The question considered here is at which pressure the density of Cd2TeS (R3m) reaches 5.60 g/cm³, to within 0.01 g/cm³. It is answered by calculations with PBEsol in Quantum ESPRESSO 7.5. It should be understood that results can be obtained solely at 0, 0.5, 1 and 1.5 GPa.

The initial run is made at 0 GPa. It gives 5.44 g/cm³.

The next run uses 0.5 GPa and gives 5.49 g/cm³. This setting was chosen because the value so far was too low, and pressure raises the density.

A straight line through the last two runs reaches the target at about 1.60 GPa. The nearest available setting is 1.5 GPa, which gives 5.60 g/cm³.

The result is thus close enough to the target, and the search is complete after three runs.